An electron affinity of 3.31 eV, within 0.05 eV, is the target. The 9 candidates are films that contain aluminium, and each is calculated individually with LDA in SIESTA 5.4.2. Before these calculations, all structures were relaxed with PBEsol.

For each candidate, the band gap is available from earlier calculations. The table that follows gives these values.

| candidate | crystal structure | film | band gap (eV) |
|---|---|---|---|
| AlGaInSb3(010) | Imm2 | 4.4 Å | 0.9 |
| Al3Ga2As3P2(010) | Cm | 7.9 Å | 1.1 |
| AlGaInN3(010) | Cm | 4.9 Å | 0.8 |
| YAlO3(100) | Pnma | 5.3 Å | 3.4 |
| AlGaHgO4(11-20) | R3m | 4.7 Å | 1.8 |
| AlGaIn2Sb4(11-20) | P3m1 | 6.7 Å | 0.6 |
| AlN(10-10) | wurtzite | 5.4 Å | 2.7 |
| Al2GaAs2P(11-20) | P3m1 | 4.0 Å | 1.9 |
| AlIn2Sb3(11-20) | P3m1 | 9.1 Å | 0.8 |

Earlier results for films that contain aluminium show that those with a larger band gap mostly have a smaller electron affinity. This guides the choice of candidates.

Beginning with Al2GaAs2P(11-20), the calculated electron affinity is 3.82 eV. Since the result lies above the target, a crystal with a larger band gap is taken next: AlN(10-10), at 2.7 eV, which gives 3.32 eV. The result meets the target of 3.31 eV within the tolerance. This crystal is the one sought, and the search ends after two runs.